## Screening crystals that contain gallium by basal-plane lattice thermal conductivity at 300 K

One at a time, 12 crystals that contain gallium are calculated with PET-MAD-S 1.6 in UPET until one shows a basal-plane lattice thermal conductivity at 300 K of 63 W/(m K), within 4 W/(m K).

For every candidate the mean atomic mass is already known, as listed below.

| candidate | structure | mean atomic mass (u) |
|---|---|---|
| Al3GaInSb5 | R3m | 87.4 |
| Al2GaAs3 | I-4m2 | 58.1 |
| Al2GaIn2N5 | R3m | 42.3 |
| Al2GaInN4 | P-42m | 36.8 |
| GaB2P3 | I-4m2 | 30.7 |
| Ga3AlN4 | R-3m | 36.5 |
| Al2GaInP4 | R3m | 45.3 |
| Al2GaInN4 | R3m | 36.8 |
| Al2GaSb2As | I-4m2 | 73.7 |
| GaInAg2O4 | P-3m1 | 58.0 |
| GaSiP | R3m | 42.9 |
| Al4GaSb5 | I-4 | 78.6 |

Earlier results for crystals that contain gallium show that those with a higher mean atomic mass mostly have a lower basal-plane lattice thermal conductivity at 300 K, which guides the choice among these candidates. Calculated first, GaB2P3 gives 112 W/(m K). Too high a result calls for a higher mean atomic mass, and GaInAg2O4, with 58.0 u, gives 10 W/(m K). By a linear estimate from the last two results, the target corresponds to a mean atomic mass of about 43.8 u. The closest remaining candidate, GaSiP at 42.9 u, gives 57 W/(m K). A straight line through the last two results puts the target at a mean atomic mass of about 41.0 u. Of those left, Al2GaIn2N5 comes nearest (42.3 u), and it gives 79 W/(m K). Taken together, the results so far and the rule guiding the search place the sought crystal at a mean atomic mass between 42.3 u and 42.9 u. None of the candidates not yet computed falls in that range, so the search closes after four runs without a match. The nearest value came from GaSiP, at 57 W/(m K).